## Screening crystals of space group Cm for a target band gap

The question is which of 12 crystals of space group Cm has a band gap of 2.18 eV, within 0.10 eV. The band gap is calculated for one candidate at a time with LDA in GPAW. Structural relaxation was done separately with PBE, and the relaxed structures were used as input.

Already known for each candidate is the mean atomic mass, as listed here:

```
candidate       mean atomic mass (u)
Zn4B3SbO10                        32
Al4As3P                           45
Si5GePb2                          78
Ga5InN6                           46
Ta2WMo3C6                         75
GaIn2Sb2As                       103
TaNbSe5                           96
TaNbS5                            62
TaNbO5                            51
ZnBe3TeSe2S                       51
ScAl3O6                           22
Al3Ga3Bi2Sb3As                    96
```

For crystals of space group Cm, earlier results show that a higher mean atomic mass mostly goes with a smaller band gap. This was used to guide the choice.

The first candidate is TaNbS5, for which a band gap of 0.51 eV is obtained. To bring the result up, Zn4B3SbO10 was tried, having a lower mean atomic mass of 32 u. It gives 2.18 eV. This is therefore the crystal that was being looked for, with the target of 2.18 eV met within tolerance.